## The volume per atom of GeSnO4 (Cmmm) versus the strain along [010] under uniaxial stress, and where it meets the target

The question is at which strain along [010] under uniaxial stress the volume per atom of GeSnO4 (Cmmm) reaches 11.16 Å³, within 0.01 Å³. I answered it with calculations using PBE in VASP. The available runs are at -1.5, -0.75, 0, +0.75 and +1.5 %, and computing at any other setting was not possible.

At +1.5 %, the first calculation comes out at 11.30 Å³. Here the physics helps: stretching a crystal usually gives it more volume. With the current value too high, the search moves to +0.75 %, giving 11.23 Å³. Based on a straight line through the previous two runs, about 0.00 % should do it. Running at 0 %, the nearest option, gives 11.16 Å³. Close enough: the result is within tolerance, and three runs were needed in total.